Finding a crystal with a set mean nearest-neighbour distance among crystals of space group R3m

The task is to find which of 12 crystals of space group R3m has a mean nearest-neighbour distance of 3.07 Å, within 0.04 Å. The mean nearest-neighbour distance is calculated one candidate at a time with PBE+D3(BJ) in VASP 6.6.1.

What we did know from the start is the mean atomic mass of each crystal:

```
candidate	mean atomic mass (u)
LiPO3	17
ZnAl2S4	35
Sc2HgTe2S2	87
AlCuSeO	46
LiNO3	14
MnAlGaSe4	67
BiSbAsN	105
AgAsNF	54
Hg2AsBr	139
LaYGeI2	111
CdHgPCl	95
LiAsO3	26
```

A helpful pattern from earlier work on crystals of space group R3m is that those with a higher mean atomic mass mostly have a larger mean nearest-neighbour distance. We can use that to decide which candidate to try. I started with AgAsNF, which gives 2.22 Å. The value is too low. Going to a higher mean atomic mass leads to LaYGeI2 at 111 u, which gives 3.06 Å. This is close enough to the target of 3.07 Å, so the search ends here, after two runs.